At what biaxial strain in the (010) plane does MgPdTe4 (P2_1/c) have a strain normal to the plane of -0.95 %, within 0.10 %? This is determined by calculation, using PBEsol in VASP 6.6.1. For this study, calculations are possible at -1, -0.5, +0.5 and +1 % and at no other setting.

Starting at -0.5 %, the value obtained is 0.51 %.

The result stands too high, and a crystal that is stretched in a plane usually gets thinner across it. On that basis +1 % is chosen next and gives -0.96 %.

This is within tolerance of the target, so the search ends after two runs.